Pressure needed for a given density in InSbTe3 (Cm)

At what pressure does the density of InSbTe3 (Cm) come to 5.855 g/cm³, within a tolerance of 0.030 g/cm³? Calculations with PBEsol in GPAW 26.7.0 are used to find out. For this question the available runs cover 0, 0.5, 1 and 2 GPa only.

The opening run is made at 0 GPa and comes out at 5.688 g/cm³.

So far the result is too low. It is known that pressure raises the density, so 0.5 GPa is the natural next step, and it gives 5.873 g/cm³.

This meets the target of 5.855 g/cm³ within the tolerance, and the search is complete.